Goal: find the strain along [0001] under uniaxial stress at which CoPdSeO (R3m) has a uniaxial stress of −4.38 GPa within 0.40 GPa, using PBEsol calculations in VASP. Sampling is restricted to -1.5, -0.75, +0.75 and +1.5 %, with nothing in between.

The search begins at +1.5 %, with a result of 4.22 GPa. The value so far is too high. Since more stretching needs more tensile stress, the next run moves to +0.75 %, which gives 2.14 GPa. A straight line through the last two runs reaches the target at about −1.60 %. The nearest available setting, −1.5 %, gives −4.41 GPa. The target of −4.38 GPa is met within the tolerance, and the search is complete after three runs.